The task is to find, among 9 crystals of space group Cm, a crystal whose effective electron mass is 0.63 mₑ. A deviation of 0.02 mₑ is allowed. The calculations use LDA in SIESTA, one crystal after another. All structures were first relaxed. This was done with r2SCAN. Start with what is known. Earlier calculations give the following band gaps for the candidates.

```
candidate,band gap (eV)
NaGaHg2Se3S,0.4
AlGa2InO6,2.0
Al3InS6,1.1
Sc3InO6,3.4
Ga3AlN4,2.5
Y2AlIn3N6,0.5
Al3InSe6,0.4
Al3InO6,3.1
Si3Ge11,0.4
```

For crystals of space group Cm, earlier results link the two properties: a larger band gap mostly comes with a larger effective electron mass. This tells us which candidate to try.

1. For Si3Ge11, the first candidate, we get 0.13 mₑ.
2. We are too low. A crystal with a larger band gap should help. Al3InO6 has 3.1 eV and gives 0.35 mₑ.
3. The result lies below the target. So we turn to Sc3InO6, which has a larger band gap of 3.4 eV. Its value is 0.64 mₑ.

This is the crystal sought. We found it after three runs.